The task is to pick from 8 crystals that contain aluminium one whose band gap is 5.1 eV, to within 0.2 eV. I run optB88-vdW calculations in SIESTA 5.4.2 for one candidate after another. Before these calculations, I relaxed the crystal structures with LDA. Known in advance is the mean atomic mass of each candidate, as follows.

```
candidate	structure	mean atomic mass (u)
Al2CoO4	spinel	25.3
GaAlAs2	Cm	61.6
Al2W	Cmmm	79.3
RbYAl8	C2/m	39.0
Al8Cu3Rh	C2	42.5
NaZn2Al2	I4/mmm	41.5
Al3GaO6	R3	24.7
ZnAl2O4	spinel	26.2
```

Earlier results for crystals that contain aluminium show that those with a higher mean atomic mass mostly have a smaller band gap. I use this to choose the next candidate.

I start with RbYAl8, whose band gap comes out as 0.0 eV. Since that falls short, I pick Al3GaO6, with the lower mean atomic mass of 24.7 u. Its result is 5.2 eV. The result is within the tolerance, so this is the crystal I wanted.